Which of 10 crystals with the Heusler structure has a Debye temperature of 277.75 K, within 10.00 K? We calculated the Debye temperature for one candidate at a time with r2SCAN in VASP. The table gives the volume per atom of each candidate, taken from earlier calculations.

```
candidate	volume per atom (Å³)
V2CrFe	11.8
Cs2BrCl	38.1
FeCo2Pb	14.0
MgNi2Sb	14.3
MnGaCo2	11.4
LaAlHg2	24.4
NbAlRu2	14.6
MgScAg2	18.9
FeRu2Sn	14.8
TiRu2Sn	15.3
```

The choice is guided by earlier results for crystals with the Heusler structure: in these, a larger volume per atom usually comes with a lower Debye temperature. First up is FeRu2Sn: its Debye temperature comes out at 417.52 K. Above the target, hence a larger volume per atom: MgScAg2, with 18.9 Å³, gives 279.33 K. This meets the target of 277.75 K, so it is the crystal in question.